For SiC (zinc blende), the band gap depends on the shear strain between [001] and [110]. The search seeks a band gap of 1.851 eV, within 0.020 eV. The calculations use VASP with G0W0@PBE. Structure relaxation was done earlier, with PBEsol. Calculations are available only at 0, +1.8, +3.6 and +5.4 %.

At 0 %, the first result is 2.223 eV.

A result that is too high at an extreme setting leaves settings on one side only. The search therefore continued with +3.6 %. This run gave 1.999 eV.

The last two runs define a straight line. It meets the target at about +6.0 %. The next run is at +5.4 %, the nearest setting. The result is 1.860 eV.

The value is within the tolerance of the target, so the search stopped.